The question is at which share of In replaced by Sc the transverse speed of sound of InCuO2 (R-3m) reaches 3.2 km/s, within 0.1 km/s. Calculations with r2SCAN in the unnamed plane-wave code answer it. Only the settings 0, 33.3, 66.7 and 100 % are available for runs.

At 66.7 % the result is 2.9 km/s. This falls short of the target. A second setting is tried to see the trend. At 33.3 % the result is 2.6 km/s. The search went the wrong way. Going to the other side, at 100 %, gives 3.3 km/s. This lies within the tolerance, and the search ends.

All runs described above appear in the following table. They are given in the order of execution.

| share replaced (%) | transverse speed of sound (km/s) |
|---|---|
| 66.7 | 2.9 |
| 33.3 | 2.6 |
| 100 | 3.3 |